The target is an effective hole mass of 0.21 mₑ, within 0.01 mₑ, and the candidates are 9 crystals that contain gallium. Calculations with LDA in GPAW 26.7.0 are run for one of them at a time. Before these calculations, the structures had been relaxed with a different method, r2SCAN+D3(BJ). For each candidate the band gap is known from earlier calculations, and the values are as follows.

```
candidate,band gap (eV)
GaInS2 (C2/m),0.907
Ga3InS4 (P3m1),1.099
Ga7InSe7S (P3m1),0.682
GaIn3Se3S (Cm),0.373
GaInSeS2 (Cmc2_1),1.248
GaInSe2 (P-3m1),0.302
Ga6Te2Se3S (Cm),0.659
Ga3InSe3S (P3m1),0.517
Ga6Se5S (Cm),0.848
```

For crystals that contain gallium, earlier results suggest that where the band gap is larger, the effective hole mass is mostly larger as well. That points us toward the next candidate.

1. We start with GaIn3Se3S, which gives 0.17 mₑ.
2. The result falls short of the target. Next comes Ga3InSe3S, with a larger band gap of 0.517 eV, and it gives 0.21 mₑ.

The search is complete after two runs, since this crystal meets the requirement.